At which pressure does the density of MgTe (P6_3/mmc) come to 4.49 g/cm³, within 0.03 g/cm³? This is answered with PET-OMAD-S in UPET. The available runs are limited to 0, 2, 4, 6 and 8 GPa.

Starting at 0 GPa, the value is 4.03 g/cm³. The result so far is too low. Since pressure raises the density, the next setting is 4 GPa. It gives 4.40 g/cm³. The result moved the right way, not far enough. The search goes on to 6 GPa, which gives 4.55 g/cm³. Neither 4 GPa nor 6 GPa reaches 4.49 g/cm³ within the tolerance, though the target lies between their results. These two settings are neighbours, so no setting fits. Of the two, 6 GPa is closer, with 4.55 g/cm³. A straight line through both results meets the target near 5.2 GPa.